Locating a target minimum direct gap for Zn2Al3InO8 (R-3m) by varying the pressure

The question is at which pressure the minimum direct gap of Zn2Al3InO8 (R-3m) reaches 3.922 eV, to within 0.020 eV. Calculations with GPAW at the r2SCAN+D3(BJ) level are used to answer it. The calculations start from structures that had been relaxed with r2SCAN. Calculations are, however, available only at 0, 4, 8 and 12 GPa, so the answer must be drawn from these settings alone.

We begin at 0 GPa, which gives 3.616 eV. 4 GPa is taken next, because the first run, made at the outermost setting, returned a value that was too low and so left only one direction open. The value at 4 GPa is 3.725 eV.

Taking the last two results to lie on a straight line gives an estimate of about 11.2 GPa, and the run is made at the nearest available setting, 12 GPa. It gives 3.921 eV. This agrees with the target of 3.922 eV to within the tolerance, and the search ends after three runs.